## Screening crystals that contain boron for a target effective electron mass

Search among 15 crystals that contain boron for an effective electron mass of 0.95 mₑ, within 0.03 mₑ. Method: r2SCAN in VASP 6.6.1, one candidate per run. Structures: relaxed with PBEsol prior to these calculations. The table below lists the minimum direct gap of every candidate, taken from earlier calculations.

```
candidate	structure	minimum direct gap (eV)
BPSe4	I-4	1.83
GaCu2BTe4	I-4	1.32
Ta3B3N8	P-6	2.01
BPS4	I-4	2.70
BN	zinc blende	9.56
InBSbP	P3m1	0.73
AlIn2BN4	Cm	1.03
B4As2PN	P-42m	0.66
Y2GaBN4	Pm	2.27
SnPbB2O6	R-3	4.54
AlBO3	R-3c	6.92
AlBN2	P3m1	5.53
Al3In2BN6	Cm	2.00
BSbO4	I4_1/amd	2.19
B2PN	P3m1	1.08
```

Guide for the choice: in earlier results on crystals that contain boron, those with a larger minimum direct gap mostly had a larger effective electron mass.

The search begins with Al3In2BN6, which gives 0.27 mₑ. The value is too low. AlBN2, with a larger minimum direct gap of 5.53 eV, comes next and gives 0.49 mₑ. Below target. AlBO3, whose minimum direct gap is larger at 6.92 eV, gives 0.95 mₑ. This crystal is the one sought. Search complete.